This search looks for the share of Te replaced by S that brings the volume per atom of MgTe (wurtzite) to 25.0 Å³ within 0.6 Å³, using VASP with HSE06. You can choose from 0, 25, 50, 75 and 100 %. Other settings cannot be run.

To begin, we calculate at 100 %. The result is 22.6 Å³.
With the first run at the end of the range already too low, every remaining candidate lies on one side. The workflow picks 50 % and obtains 27.6 Å³.
Going by a straight line through the two latest results, the target should be at roughly 76 %. So we take 75 %, the nearest available, and obtain 25.1 Å³.
That is close enough to 25.0 Å³, and the search ends after three runs.